**Identifying a crystal with a specified effective electron mass among crystals that contain chlorine**

Among 10 crystals that contain chlorine, we searched for one with an effective electron mass of 0.443 mₑ to within 0.020 mₑ. Each candidate was calculated in turn with PBE as implemented in Quantum ESPRESSO 7.5. All structures were first relaxed with PBEsol, a method other than the one used here. Previous calculations give the band gap of all candidates. They are summarised in the table that follows.

| candidate | structure | band gap (eV) |
|---|---|---|
| CsKInAgCl6 | F-43m | 0.89 |
| RbCl | CsCl type | 5.14 |
| Rb5Br2Cl3 | Immm | 4.57 |
| Cs2AgSbCl6 | Fm-3m | 1.23 |
| BaZrCl2O2 | P4mm | 1.88 |
| NaClO3 | P2_1/m | 5.13 |
| RbKPtCl6 | F-43m | 1.80 |
| CsKAgSbCl6 | F-43m | 1.20 |
| Mg3PCl3 | Pm-3m | 2.36 |
| ZnSnPbCl6 | P312 | 1.56 |

For crystals that contain chlorine, earlier results indicate that the effective electron mass is mostly larger where the band gap is larger. The choice of candidates follows this trend.

1. We started with ZnSnPbCl6, which gave 0.338 mₑ.
2. The last result fell short of the target. We therefore moved to a larger band gap and calculated BaZrCl2O2 (1.88 eV), obtaining 0.753 mₑ.
3. A linear estimate based on the last two results points to a band gap of about 1.64 eV. The next candidate was therefore RbKPtCl6, at 1.80 eV, which gave 0.677 mₑ.

The search ended without a match. Given the results so far and the rule that guided the search, the wanted crystal should have a band gap between 1.56 eV and 1.80 eV. None of the untried candidates falls within this interval. The closest result was that of ZnSnPbCl6, at 0.338 mₑ.